Which of 15 crystals that contain zirconium has a formation energy of -3.364 eV/atom, within 0.100 eV/atom? Candidates are calculated one at a time, using LDA in VASP 6.6.1.

The volume per atom of every candidate is known from earlier calculations. It is listed below.

| candidate | structure | volume per atom (Å³) |
|---|---|---|
| ZrTaNb2W2 | Pmma | 17.877 |
| ZrNi2Sb | P6_3/mmc | 15.166 |
| ZrWN2 | Pmm2 | 10.773 |
| ZrTiN2 | P-6m2 | 10.370 |
| Zr2HfTiO8 | Immm | 11.792 |
| Mg3Zr3Tl2 | Amm2 | 21.027 |
| ZrTiGe2O6 | I4mm | 12.655 |
| ZrWO5 | I4mm | 19.244 |
| ZrZnIr4 | F-43m | 15.865 |
| ZrVGe2 | P4/mmm | 17.383 |
| ZrHfPb2O6 | P4/mmm | 13.742 |
| ZrWSi4 | F222 | 14.536 |
| MgZrBi2 | R-3m | 26.343 |
| Zr2TiSiO8 | Pmm2 | 10.053 |
| ZrCo2Si2 | I4/mmm | 12.911 |

Earlier results cover crystals that contain zirconium. In these, the formation energy is mostly higher where the volume per atom is larger. The search uses this as a guide.

1. The first candidate is ZrZnIr4. Its formation energy comes out at -0.270 eV/atom.
2. The result exceeds the target. So the search moves to a smaller volume per atom, picking Zr2TiSiO8 (10.053 Å³). The result is -3.317 eV/atom.

This is the crystal sought. The search ends after two runs.